**ZrB2 (P6/mmm): finding the biaxial strain in the (10-10) plane that gives a chosen volume per atom**

Which biaxial strain in the (10-10) plane brings the volume per atom of ZrB2 (P6/mmm) to 10.319 Å³, within 0.020 Å³? Calculations with optB86b-vdW, carried out in VASP, settle this. Only the settings -1, -0.5, 0, +0.5 and +1 % can be computed.

The search starts at 0 %, where the value is 10.236 Å³. The value so far is too low. It is known that stretching a crystal usually gives it more volume. The next setting is therefore +1 %, on the side this points to. It gives 10.409 Å³.

By a linear estimate, the target lies at about +0.48 %. The closest setting we can use is +0.5 %, which gives 10.322 Å³. This value is close enough to the target of 10.319 Å³. No further run is needed.